Among 10 crystals of space group I4_1md, we look for an elastic constant C12 of 88.6 GPa, allowing 6.0 GPa. Candidates are calculated one after another with r2SCAN in VASP 6.6.1.

Earlier calculations provide the following mean nearest-neighbour distances for the candidates.

```json
[
  {"candidate": "NbS", "mean nearest-neighbour distance (Å)": 2.51},
  {"candidate": "TaAs", "mean nearest-neighbour distance (Å)": 2.61},
  {"candidate": "VS", "mean nearest-neighbour distance (Å)": 2.37},
  {"candidate": "Ga2TeSe2", "mean nearest-neighbour distance (Å)": 2.45},
  {"candidate": "TaS", "mean nearest-neighbour distance (Å)": 2.50},
  {"candidate": "TiS", "mean nearest-neighbour distance (Å)": 2.48},
  {"candidate": "Ga2TeS2", "mean nearest-neighbour distance (Å)": 2.35},
  {"candidate": "NbAs", "mean nearest-neighbour distance (Å)": 2.62},
  {"candidate": "NbN", "mean nearest-neighbour distance (Å)": 2.24},
  {"candidate": "TaP", "mean nearest-neighbour distance (Å)": 2.53}
]
```

We are guided by a trend from earlier results for crystals of space group I4_1md: a larger mean nearest-neighbour distance mostly comes with a higher elastic constant C12. Our first calculation, for TaAs, yields 158.2 GPa. The result is above the target. Next is TiS, with a smaller mean nearest-neighbour distance of 2.48 Å, giving 89.3 GPa. This is the crystal we were after, which completes the search.